Among 13 crystals of space group Cm, the one with a band gap of 1.995 eV, within 0.080 eV, was sought. The band gap was calculated for one candidate at a time at the PW91 level with SIESTA. All calculations were performed on geometries previously relaxed with PBE.

Values of the mean atomic mass, available for all candidates beforehand, are collected below.

```
candidate,mean atomic mass (u)
Si9Ge5,44
GaIn3Sb4,113
YAlGaN3,38
Zn5CdS6,53
Ge2Bi2Te4S,123
TaNb2CO2,68
MgZnSn2O6,42
Al3Co2Ag2,59
GaIn3P4,67
GaIn3Bi4,156
GaIn3As4,89
Si2Ge3Sn3,79
AlGa4As5,68
```

Candidates were selected with the help of earlier results for crystals of space group Cm, which show that a higher mean atomic mass mostly coincides with a smaller band gap.

The search was started with YAlGaN3, giving 2.399 eV.

This result is too high, so a crystal with a higher mean atomic mass was chosen next: Zn5CdS6, whose mean atomic mass is 53 u. It gave 1.946 eV.

Since this result lies within the tolerance, the search was concluded with this crystal.